The shear modulus is to be calculated, candidate by candidate, for 8 crystals of two elements until one matches 11.0 GPa within 1.0 GPa. All runs use PBEsol in Quantum ESPRESSO.

For each candidate, the volume per atom is known from earlier calculations and is listed below.

```json
[
  {"candidate": "LiAl", "structure": "Fd-3m", "volume per atom (Å³)": 15.722},
  {"candidate": "Cu2Pt", "structure": "Immm", "volume per atom (Å³)": 12.646},
  {"candidate": "CaZn5", "structure": "P6/mmm", "volume per atom (Å³)": 16.602},
  {"candidate": "ScPd3", "structure": "Cu3Au type", "volume per atom (Å³)": 15.339},
  {"candidate": "BaSi2", "structure": "P4_332", "volume per atom (Å³)": 24.702},
  {"candidate": "RbCl", "structure": "CsCl type", "volume per atom (Å³)": 29.257},
  {"candidate": "NiSe", "structure": "rock salt", "volume per atom (Å³)": 14.711},
  {"candidate": "ScNi", "structure": "CsCl type", "volume per atom (Å³)": 15.178}
]
```

Earlier results for crystals of two elements show that a larger volume per atom mostly goes with a lower shear modulus, which guides the choice of candidates.

The first candidate is LiAl, with a shear modulus of 35.7 GPa.

This is too high, so a crystal with a larger volume per atom follows: BaSi2, with 24.702 Å³. It gives 35.4 GPa.

Too high: the next candidate needs a larger volume per atom. RbCl, at 29.257 Å³, yields 11.6 GPa.

With the target of 11.0 GPa met, this crystal is the one sought, found after three runs.